Band gap of Y2Sc2InN5 (I4/mmm) as a function of biaxial strain in the (001) plane: locating a target value

The aim is to find the biaxial strain in the (001) plane at which the band gap of Y2Sc2InN5 (I4/mmm) reaches 0.17 eV, to within 0.01 eV. This is answered with PBE calculations in FLEUR. Each structure had already been relaxed with PBEsol, and these calculations were performed on the resulting geometries. Only the settings -2.4, -1.6, -0.8 and 0 % are available for these runs.

Run one is made at 0 % and gives 0.27 eV. The first run was made at one end of the range of settings, and its value came out too high. Only settings on one side of it therefore remain, so −0.8 % was run next, giving 0.24 eV.

A straight line through the last two runs reaches the target at about −2.67 %. The nearest available setting is −2.4 %, which gives 0.17 eV. This falls within tolerance, so the search is complete after three runs.